At which strain along [010] under uniaxial stress does TaNb3As2P2 (Cm) attain a volume per atom of 16.91 Å³ within 0.01 Å³? I address this question with PET-OMat-S in UPET. The settings available to me were -2.4, -1.6, -0.8 and 0 %, and I have no results in between.

I begin at -2.4 %, where I find 16.83 Å³.
At this point my result was too low. It is known that stretching a crystal usually gives it more volume, so the next setting I chose was -0.8 %, and it yielded 16.91 Å³.
This is close enough to 16.91 Å³ to meet the tolerance, and I stopped there.